The question is which of 13 films that contain nitrogen comes within 0.1 eV of a minimum direct gap of 2.3 eV. Calculations with WC in SIESTA check one candidate at a time. Earlier calculations give the mean nearest-neighbour distance of each candidate:

```
candidate,crystal structure,film,mean nearest-neighbour distance (Å)
AlIn2N3(100),–,"10 Å, In at the surface",1.9791
MgSnN2(11-20),P-6m2,3.7 Å,2.1139
AlInSbN(11-20),P3m1,3.9 Å,2.0835
CdCN2(110),I-42d,13.8 Å,1.4766
In3As2N(100),Imm2,6.0 Å,2.3213
AlGaInN3(100),–,"10 Å, Ga at the surface",1.9461
AlInSbN3(100),–,"10 Å, Sb at the surface",1.9840
ScAlInN3(100),–,"10 Å, Sc at the surface",1.9720
In2PN(11-20),P3m1,5.8 Å,2.2354
MgZn2N2(11-20),P-3m1,9.9 Å,1.9471
Si3N4(0001),P6_3/m,5.8 Å,1.6745
Ta3N5(010),Cmcm,10.2 Å,1.9472
Y2Si3N4O3(100),P-42_1m,7.6 Å,1.7380
```

For films that contain nitrogen, earlier results link a larger mean nearest-neighbour distance to a smaller minimum direct gap in most cases. The search uses this to pick candidates.

We start with Y2Si3N4O3(100). Its minimum direct gap comes out as 1.4 eV. The value is too low. Next comes CdCN2(110), with a smaller mean nearest-neighbour distance of 1.4766 Å, and it gives 2.8 eV. The value is too high. Next comes Si3N4(0001), with a larger mean nearest-neighbour distance of 1.6745 Å, and it gives 2.2 eV. This crystal meets the target of 2.3 eV. The search ends after three runs.